**The pressure that gives Li2TaNbO6 (R3) a chosen density**

The aim is to find the pressure at which the density of Li2TaNbO6 (R3) reaches 5.702 g/cm³, within 0.030 g/cm³. Calculations with PBE in the unnamed plane-wave code answer this. The set of possible settings was limited to 0, 2.5, 5, 7.5 and 10 GPa.

The first run, at 0 GPa, gives 5.534 g/cm³. The result so far is too low. It is known that pressure raises the density. The next run therefore uses 5 GPa. It gives 5.862 g/cm³. A linear estimate from the last two points puts the target near 2.6 GPa. We run at 2.5 GPa, the closest setting available. The result is 5.707 g/cm³. This is close enough to the target value of 5.702 g/cm³. The search therefore ends.